At which strain along [001] under uniaxial stress does the minimum direct gap of GaInAsP (Pmm2) reach 0.760 eV, within 0.005 eV? r2SCAN calculations in VASP answer this. The set of possible settings consists of -3.6, -2.4, -1.2 and 0 % and nothing in between.

A first run at 0 % returns 0.720 eV.

The run at the extreme setting returns a value below the target. This leaves settings on one side only, and the next candidate there is −1.2 %. It yields 0.763 eV.

This matches the target 0.760 eV within the tolerance, so no further run is needed. The search uses two runs.